One candidate at a time, the mean nearest-neighbour distance of 9 crystals of space group P3m1 that contain carbon is calculated with optB88-vdW in VASP 6.6.1 until one comes to 1.59 Å, within 0.02 Å.

The mean atomic mass of each candidate is already known and is listed below.

```
candidate  mean atomic mass (u)
GeC5                         22
SiC5                         15
TiMoC                        52
TiWC                         81
SnC5                         30
NbSiC2                       36
Ge2Sn5C3                     77
TiCrC                        37
MoSi2C3                      31
```

Earlier results for crystals of space group P3m1 that contain carbon show that those with a higher mean atomic mass mostly have a larger mean nearest-neighbour distance. This guides the choice.

The first candidate is TiMoC, with a calculated mean nearest-neighbour distance of 2.12 Å. To bring the value down, SiC5 is taken next, with a lower mean atomic mass of 15 u. It gives 1.59 Å. The target value 1.59 Å is met by this crystal, and the search stops.